**Pressure and the volume per atom of GeSe (rock salt)**

For GeSe (rock salt), the question was at which pressure its volume per atom would equal 22.347 Å³, within 0.030 Å³. It was answered with MACE-MPA-0 calculations run in MACE 0.3.16. Runs were possible only at 0, 0.5, 1 and 2 GPa.

At 0 GPa, the first result was 22.689 Å³. The last value was too high. The next setting, 1 GPa, was taken from the side indicated by the fact that pressure lowers the volume per atom, and the run gave 22.337 Å³. This met the target within the tolerance. In all, two runs were made.